At which share of Te replaced by Se does the formation energy of W3MoTe8 (Pm) reach -0.496 eV/atom, within 0.020 eV/atom? Calculations with PBE+D3(BJ) in GPAW should answer this. Keep in mind that runs are restricted to 0, 12.5, 62.5, 75 and 100 %.

A first run at 62.5 % comes out at -0.362 eV/atom. The value is above the target. To see which way the setting acts, we try 12.5 % and get -0.161 eV/atom. A straight line through the last two runs reaches the target at about 96 %. The nearest available setting is 100 %, which gives -0.485 eV/atom. Close enough to the target of -0.496 eV/atom. The search ends after three runs.